**Search of crystals of space group P-62m that contain oxygen by volume per atom**

Task: among 11 crystals of space group P-62m that contain oxygen, find one with a volume per atom of 17.070 Å³, within 0.300 Å³. Each candidate is calculated in turn with r2SCAN in VASP 6.6.1. Known values of the mean atomic mass for all candidates:

\begin{tabular}{lr}
\hline
candidate & mean atomic mass (u) \\
\hline
Ba3Sr2CaO6 & 60.28 \\
K3Ta3B2O12 & 43.69 \\
La6TiVO12 & 56.21 \\
La3TiO6 & 56.06 \\
Y3MnO6 & 41.77 \\
RbO & 50.73 \\
K3Nb3B2O12 & 30.48 \\
ZrO & 53.61 \\
Ba2H3NO6 & 32.31 \\
Y3CoO6 & 42.16 \\
NaO & 19.49 \\
\hline
\end{tabular}

For crystals of space group P-62m that contain oxygen, those with a higher mean atomic mass mostly have a larger volume per atom. This guides the choice.

The first candidate is RbO. Its volume per atom comes out as 21.029 Å³. Too high. Next is Ba2H3NO6, whose mean atomic mass is lower (32.31 u). The result is 13.181 Å³. From the last two results, a straight line points to a mean atomic mass near 41.44 u. Y3MnO6 is nearest among the rest, at 41.77 u. It gives 16.941 Å³. The result meets 17.070 Å³. This is the crystal we sought, found after three runs.